Among 12 crystals of space group Cm that contain phosphorus, a crystal with a volume per atom of 20.363 Å³, within 0.300 Å³, is sought. Candidates are calculated one after the other with r2SCAN in VASP 6.6.1. For all candidates, the mean atomic mass is known in advance. The values are given in the following table.

| candidate | mean atomic mass (u) |
|---|---|
| AlGa2InP3N | 48.52 |
| In2B3P2N3 | 36.60 |
| Ga3AsP2 | 57.67 |
| Al3In2Sb2P3 | 64.70 |
| Ga6Sb5P | 88.18 |
| Al3GaIn2As3P3 | 58.17 |
| Ga5SbAs3P | 72.61 |
| AlGa5P6 | 46.79 |
| Al5GaAs2P4 | 39.86 |
| Ca2As5P | 60.72 |
| AlGa3As3P | 61.49 |
| AlGaIn2P4 | 56.28 |

The selection is guided by a trend seen in earlier results for crystals of space group Cm that contain phosphorus: where the mean atomic mass is higher, the volume per atom is mostly larger as well. A first calculation was made for Ga5SbAs3P, giving 23.338 Å³. Since the result was too high, AlGa3As3P was chosen next for its lower mean atomic mass of 61.49 u. A value of 22.126 Å³ was obtained. According to a straight line through the last two results, a mean atomic mass of about 45.31 u is needed. The nearest remaining candidate, AlGa5P6 (46.79 u), gave 20.306 Å³. This is the crystal that was looked for, and no further candidates are examined. In total, three runs were required.